We want the biaxial strain in the (11-20) plane that brings the volume per atom of SiGe (R3m) to 21.63 Å³, with a tolerance of 0.02 Å³. To find it, we run calculations with PBEsol in the unnamed plane-wave code at several settings. Keep in mind that results can be obtained for -0.5, 0, +0.5 and +1 % only, so those are the settings we can check.

The first run, at 0 %, gives 21.30 Å³. So far the result is too low. Here it helps that stretching a crystal usually gives it more volume. Following that, we move to +0.5 %, which gives 21.47 Å³. A straight line through the last two runs reaches the target at about +0.97 %. The nearest available setting is +1 %, and it gives 21.63 Å³. We are within the tolerance now, and the search stops.